Among 12 crystals of four elements, one with a transverse speed of sound of 3.521 km/s, within 0.100 km/s, was sought. Each candidate was calculated in turn with r2SCAN in the unnamed plane-wave code.

The candidates, with their mean atomic mass as already known:

<table>
<tr><th>candidate</th><th>structure</th><th>mean atomic mass (u)</th></tr>
<tr><td>ZrTiPb2O6</td><td>P4mm</td><td>64.95</td></tr>
<tr><td>NaH3SO5</td><td>Cc</td><td>13.81</td></tr>
<tr><td>YCd4PO4</td><td>P4/mmm</td><td>63.35</td></tr>
<tr><td>Ba2AlOsO6</td><td>Fm-3m</td><td>58.79</td></tr>
<tr><td>NbAlMoC</td><td>P-6m2</td><td>56.96</td></tr>
<tr><td>Al4NiIr2Ru</td><td>Pmmm</td><td>81.52</td></tr>
<tr><td>LaSc2S4I</td><td>P4/mmm</td><td>60.50</td></tr>
<tr><td>TiAlIrRu</td><td>P4mm</td><td>92.03</td></tr>
<tr><td>CaMg2Hg3O6</td><td>C2/m</td><td>65.54</td></tr>
<tr><td>Zn2Cd3Hg3Se8</td><td>Cmm2</td><td>106.35</td></tr>
<tr><td>ZrHfTi2N4</td><td>P4mm</td><td>52.68</td></tr>
<tr><td>Zn2CdHgS4</td><td>P3m1</td><td>71.50</td></tr>
</table>

The choice was guided by earlier results for crystals of four elements, in which a higher mean atomic mass mostly went with a lower transverse speed of sound. First, Zn2CdHgS4 was calculated: 2.072 km/s. Since the value fell short of the target, ZrHfTi2N4, with its lower mean atomic mass of 52.68 u, was taken next, giving 4.548 km/s. By a straight line through the last two points, the target lay at a mean atomic mass of about 60.49 u. Among the remaining candidates LaSc2S4I was nearest (60.50 u) and gave 2.212 km/s. A linear estimate from the last two results pointed to a mean atomic mass of about 56.12 u. The nearest remaining candidate was NbAlMoC (56.96 u), which gave 4.296 km/s. This was too high, so a crystal with a higher mean atomic mass came next: Ba2AlOsO6, whose mean atomic mass was 58.79 u. It gave 3.581 km/s. The crystal sought had been found, after five runs.